Suppose we need the in-plane stress of LiGaO2 (Pna2_1) to be -1.5 GPa, within 0.2 GPa. We find the biaxial strain in the (010) plane that achieves this by calculating with PET-OMat-S in UPET 0.3.1 at one setting after another. Runs were not possible at arbitrary settings. We could use -1, -0.5, +0.5 and +1 % and no others.

Our first calculation is at -0.5 %. The result is -0.8 GPa.

The result so far is too high. Since more stretching needs more tensile stress, the next setting should lie on the side that corrects this, so we ran -1 %, which gave -1.6 GPa.

The value is within the tolerance, which completes the search after two runs.